At which share of Sc replaced by In does ScN (rock salt) have a maximum zone-centre vibration frequency of 520 cm⁻¹? We accept a deviation of 3 cm⁻¹. The calculations use PBE in VASP 6.6.1. Only the settings 0, 25, 50, 75 and 100 % can be used for the runs.

At 100 %, the first run gives 457 cm⁻¹. The first setting was at the edge of the range. Its result is too low. The remaining settings all lie on one side of it. Next comes 75 %, which gives 471 cm⁻¹.

We keep going in the same direction. At 25 % we get 518 cm⁻¹. The result is within the tolerance. The search is done.